This search asks which of 15 crystals of three elements reaches a volume per atom of 10.7 Å³, with a tolerance of 0.7 Å³. The calculations use r2SCAN+D3(BJ) in the unnamed code and treat the candidates one by one. For each candidate the mean atomic mass is known in advance, as the following table shows.

| candidate | structure | mean atomic mass (u) |
|---|---|---|
| Sn6BiAs3 | R-3m | 115 |
| GaCuO2 | I4mm | 41 |
| ZrNbN2 | P4/mmm | 53 |
| LuSbO4 | I4_1/a | 60 |
| NaAuSe | P6_3/mmc | 100 |
| MoSnO5 | Amm2 | 42 |
| Zr4Se5S3 | P1 | 71 |
| LaScO3 | Pnma | 46 |
| Mg3RuC4 | Immm | 28 |
| Ti2CuAg | P4mm | 67 |
| Zr2NbC3 | P-3m1 | 52 |
| BiSeBr | Pnma | 123 |
| Au5HCl4 | I4/mmm | 113 |
| HfGe5N8 | I-4 | 47 |
| Ga2InN3 | I-4m2 | 49 |

Earlier work on crystals of three elements shows a trend that helps here, since a higher mean atomic mass tends to come with a larger volume per atom. Following this trend, we can pick the next candidate more sensibly.

1. To get started, we calculate Ti2CuAg and obtain 15.1 Å³.
2. To bring the value down toward the target, we pick a crystal with a lower mean atomic mass, namely HfGe5N8 with 47 u. It yields 11.9 Å³.
3. Estimate by straight line: mean atomic mass ≈ 39 u. Next GaCuO2 (41 u): 12.6 Å³.
4. For GaCuO2 the rule of thumb fails, since the value moved away from the target. We keep in mind that the mean atomic mass is not all that counts and continue. To bring the value down toward the target, we pick a crystal with a lower mean atomic mass, namely Mg3RuC4 with 28 u. It yields 10.9 Å³.

With this result we have found the crystal we were after, and no further calculations are needed. In total, the search for 10.7 Å³ took four runs.